Locating the pressure at which IrO2 (rutile) attains a required lattice parameter c

The aim here is to find the pressure for which IrO2 (rutile) has a lattice parameter c of 3.170 Å, to within 0.001 Å. Calculations were carried out with UPET at the PET-MAD-S 1.6 level. Runs are available at 0, 1.5, 3 and 4.5 GPa and at no other settings.

We began at 0 GPa, which yields 3.173 Å. The value obtained so far is too high. Since pressure usually shortens the lattice parameters, the next run was made at 3 GPa, which gives 3.167 Å. From the last two runs, a linear estimate puts the target at approximately 1.5 GPa. At 1.5 GPa, the closest available setting, the value is 3.170 Å. This meets the target within the tolerance, and the search is therefore complete.